The study searches 14 crystals that contain manganese for one with a band gap of 1.102 eV, within 0.100 eV. We compute the band gap for one candidate after another, using r2SCAN+rVV10 in the unnamed plane-wave code. Each candidate already has a calculated mean nearest-neighbour distance, shown in the table.

```
candidate	structure	mean nearest-neighbour distance (Å)
MnO	R-3m	2.20
Ti3TaMn4	C2/m	2.56
V2MnCdO7	C2	1.79
BaMnSb2	I4/mmm	3.06
Mn3Ir	P6_3/mmc	2.43
La2MnZnO6	R-3	2.01
MnAg2Sn	Heusler	2.87
MnS2	R-3m	2.34
V2Mn2O7	C2/m	1.79
Li6MnCl8	Fm-3m	2.53
MnCo5Pt2	I4/mmm	2.60
Mn2Fe2Ni5Pt	P4mm	2.49
Ba2HfMnO6	P4/mmm	2.13
MnCr2S4	spinel	2.39
```

Earlier work on crystals that contain manganese shows the band gap mostly falling as the mean nearest-neighbour distance rises, so candidates with a larger mean nearest-neighbour distance are expected to have a smaller band gap.

MnS2 comes first and gives 0.457 eV.

Since the value lies below the target, we choose a smaller mean nearest-neighbour distance and calculate Ba2HfMnO6 (2.13 Å), which gives 0.257 eV.

The result for Ba2HfMnO6 moves away from the target, against the rule of thumb, so the mean nearest-neighbour distance is not all that counts. The search goes on. Since the value lies below the target, we choose a smaller mean nearest-neighbour distance and calculate V2MnCdO7 (1.79 Å), which gives 1.033 eV.

The search therefore ends with this crystal after three runs.